Which of the crystals that contain manganese reaches a given shear modulus

Which of 13 crystals that contain manganese has a shear modulus of 26.9 GPa, within 1.0 GPa? This is answered by calculating the shear modulus of one candidate at a time, with SevenNet-0 in SevenNet.

The table below lists the mean nearest-neighbour distance of each candidate, taken from earlier calculations.

\begin{tabular}{lrr}
\hline
candidate & structure & mean nearest-neighbour distance (Å) \\
\hline
MnCoNiPt & Pmmm & 2.60 \\
MnInNi2 & P4\_2/mmc & 2.57 \\
MnZn & CsCl type & 2.61 \\
MgMnSe2 & Fd-3m & 2.73 \\
MnCoAs2P2 & P2/m & 2.30 \\
MnCr2As3 & P-3m1 & 2.51 \\
Mn4Co8Pb3Sb & Pm-3m & 2.61 \\
ScTaMnCo & P4mm & 2.63 \\
MnZnAl9W & P-6m2 & 2.62 \\
ZrMnAlCo & F-43m & 2.65 \\
TaMnMoP3 & R3 & 2.39 \\
MnCo9PtRu & P3m1 & 2.49 \\
MnFe2NiPt2 & P4/mmm & 2.58 \\
\hline
\end{tabular}

Within crystals that contain manganese, previous results show an opposite trend between the two properties: as the mean nearest-neighbour distance increases, the shear modulus mostly decreases. The next candidate is chosen with this in mind.

MnCo9PtRu is calculated first, with a result of 53.3 GPa. To bring the result down, the search picks a crystal with a larger mean nearest-neighbour distance: ScTaMnCo (2.63 Å). It gives 28.9 GPa. Drawing a straight line through the last two points gives a mean nearest-neighbour distance of roughly 2.64 Å for the target, and the nearest remaining candidate, ZrMnAlCo (2.65 Å), yields 29.4 GPa. Against the rule of thumb, the result moved away from the target with ZrMnAlCo. The mean nearest-neighbour distance does not account for everything, so the search goes on. To bring the result down, the search picks a crystal with a larger mean nearest-neighbour distance: MgMnSe2 (2.73 Å). It gives 27.4 GPa. The search stops here, since this crystal is the one that was looked for.